Goal: find the biaxial strain in the (100) plane at which TiO2 (P4_2/mnm) has a mean nearest-neighbour distance of 1.955 Å, within 0.002 Å. We use PBEsol calculations in VASP. Values are available at -2.4, -1.2, 0, +1.2 and +2.4 %. Other settings have no entries.

Run 1 is at 0 %. The result is 1.944 Å.
The current value is too low. The next setting is +1.2 %, because stretching a crystal usually moves its atoms apart. The result is 1.955 Å.
This is close enough to 1.955 Å. The search is complete.